**Selecting from crystals that contain gallium by density**

The candidates are 9 crystals that contain gallium. The goal is a density of 3.8 g/cm³, within 0.1 g/cm³. Each candidate is calculated separately with PBEsol in VASP.

The table below gives the known mean atomic mass of each candidate.

```
candidate	mean atomic mass (u)
MgGaF5 (P2/m)	27.0
GaP (rock salt)	50.3
Ga8Sb5As3 (R3m)	87.0
Ga3AlN4 (Cmc2_1)	36.5
GaAs (WC type)	72.3
Ga8Sb5P3 (I-4m2)	78.7
GaAlN2 (P1)	31.2
BaGa2Ir2 (I4/mmm)	132.2
GaAlAs2 (Pc)	61.6
```

For crystals that contain gallium, earlier results show a trend. Where the mean atomic mass is higher, the density is mostly higher. The choice of candidates follows this trend.

The search begins with BaGa2Ir2, which gives a density of 11.0 g/cm³. The value is too high. MgGaF5 is calculated next, because its mean atomic mass of 27.0 u is lower. The result is 3.8 g/cm³. This crystal meets the tolerance. The search among candidates is complete.